### Share of Na replaced by Li that gives NaRhO2 (R-3m) the wanted lattice parameter a

This run series determines the share of Na replaced by Li at which the lattice parameter a of NaRhO2 (R-3m) reaches 3.08 Å, within 0.01 Å. Each run is a PBE calculation in VASP. Only the settings 0, 33.3, 66.7 and 100 % are available for runs.

The search starts at 66.7 %. The result is 3.11 Å. This value is too high. A single run does not show which direction lowers it. A second run is therefore made at 0 %. It gives 3.16 Å. The value moved further from the target. The setting is changed in the other direction, to 100 %. There the value is 3.08 Å. The result is close enough to the target. The search finishes after three runs.

The table that follows gives all runs in the sequence in which they were carried out.

```
share replaced (%)  a (Å)
66.7                 3.11
0                    3.16
100                  3.08
```